Looking among crystals of two elements for a given density

Target: a density of 5.60 g/cm³ (tolerance 0.20 g/cm³) among 9 crystals of two elements. I run PBE in SIESTA 5.4.2 on one candidate after another.

For all candidates the mean atomic mass is known beforehand, as listed here:

| candidate | mean atomic mass (u) |
|---|---|
| MgCd (Fd-3m) | 68 |
| NiSi (NiAs type) | 43 |
| ZnO (P4_2/mmc) | 41 |
| Nb3Os (Pm-3n) | 117 |
| Ni3O2 (R-3m) | 42 |
| Ag2Au (I4/mmm) | 138 |
| SrPb (Cmcm) | 147 |
| Nb3Au (Pm-3n) | 119 |
| KAg (P4/mmm) | 73 |

I go by a trend from earlier results for crystals of two elements: the ones with a higher mean atomic mass mostly also have a higher density.

First candidate: Nb3Os. Its density comes out as 11.28 g/cm³. Too high. I switch to a lower mean atomic mass, choosing Ni3O2 at 42 u: 6.15 g/cm³. Too high, so next a crystal with a lower mean atomic mass: ZnO, at 41 u. It gives 5.54 g/cm³. It matches 5.60 g/cm³ within the tolerance, so this is the crystal I wanted.